The mean nearest-neighbour distance of MoN (P6_3/mmc) was calculated with MACE 0.3.16 at the MACE-MPA-0 level for several values of the thickness of a film with (10-10) faces, until a value of 2.125 Å was reached within 0.002 Å. Runs can be performed only at the settings 4.9, 7.4, 9.8 and 12.3 Å, and no intermediate values are accessible.

A first run at 9.8 Å gave 2.120 Å. The value was too low. To establish the direction of the change, a further run was carried out at 7.4 Å, which gave 2.116 Å. A step in the opposite direction, to 12.3 Å, was taken because the previous one had increased the deviation. This gave 2.125 Å. The deviation from the target of 2.125 Å is smaller than the tolerance, and the search was stopped at this point.